### On the minimum direct gap of crystals that contain nitrogen and the search for a target value

We search 15 crystals that contain nitrogen for a minimum direct gap of 1.510 eV, allowing a tolerance of 0.100 eV. Each candidate is treated individually with CP2K at the PBE+D3(BJ) level.

Earlier calculations provide the formation energy for every candidate, as summarised in the following table.

```
candidate   structure  formation energy (eV/atom)
Al2PN          Pmn2_1                       −0.81
Ge2N2O         Cmc2_1                       −0.48
InB5Sb3N3          C2                        0.24
AlB5As3N3          C2                       −0.15
Sr2BrN           R-3m                       −1.49
SrSnNCl           R3m                       −1.02
SrCa3Zn2N4       Amm2                       −0.75
AlB5Sb3N3          C2                        0.18
Si3N4          P6_3/m                       −1.20
Al3B3As2N4       Amm2                       −0.33
Li2HN             R3m                       −0.52
Ga2PN           P-4m2                       −0.29
AlB5P3N3           C2                       −0.36
GeSn5N8            Pm                        0.30
BaSiN2            R3m                       −0.34
```

As earlier results for crystals that contain nitrogen show, candidates whose formation energy is higher usually have a minimum direct gap that is smaller. The search is steered by this trend.

The initial candidate, GeSn5N8, returns a minimum direct gap of 0.238 eV. This result is too low, so a crystal with a lower formation energy is chosen next: Ga2PN, with a formation energy of −0.29 eV/atom. It gives 0.492 eV. With the result too low, Al2PN is selected for its lower formation energy (−0.81 eV/atom). Its calculated value is 0.299 eV. For Al2PN, the value departed from the target against expectation, so the formation energy alone does not determine the outcome. The search proceeds nonetheless. With the result too low, Sr2BrN is selected for its lower formation energy (−1.49 eV/atom). Its calculated value is 1.929 eV. Drawing a straight line through the last two points, the target corresponds to a formation energy near −1.32 eV/atom. Of those left, Si3N4 is closest at −1.20 eV/atom, and its result is 4.428 eV. The result for Si3N4 moved away from the target, contrary to the rule of thumb, indicating that the formation energy is not the only factor. The search continues. With the result too high, SrSnNCl is selected for its higher formation energy (−1.02 eV/atom). Its calculated value is 1.569 eV. With this result, the desired crystal has been found after six runs in total.